**Finding the pressure that gives AlP (zinc blende) a chosen band gap**

At what pressure does the band gap of AlP (zinc blende) reach 1.41 eV, within 0.01 eV? Calculations with PBEsol in ABINIT 10.8.3 answer this. The choice of setting is limited to 0, 2, 4, 6 and 8 GPa.

The first setting tried is 0 GPa. It yields 1.45 eV. The value from the first run is too high. That run used an extreme setting, so every remaining setting lies on one side. We try 4 GPa next and get 1.37 eV. By a linear estimate, the target lies at about 2.0 GPa. The closest available setting is 2 GPa, and it gives 1.41 eV. This meets the target, 1.41 eV, within the tolerance. The search took three runs.